For C (diamond), we search for the thickness of a hydrogen-capped film with (110) faces that brings the band gap to 2.33 eV within 0.03 eV. Each run is a PBEsol calculation in GPAW 26.7.0. The choice is limited to 3.8, 5, 6.3 and 7.5 Å. Runs at other settings are not possible.

The search begins at 6.3 Å, with a result of 2.27 eV. Too low so far. We need a second point to see the trend, and a run at 7.5 Å gives 2.16 eV. We reverse direction and run at 5 Å, which gives 2.34 eV. This is within the tolerance, so the search ends here.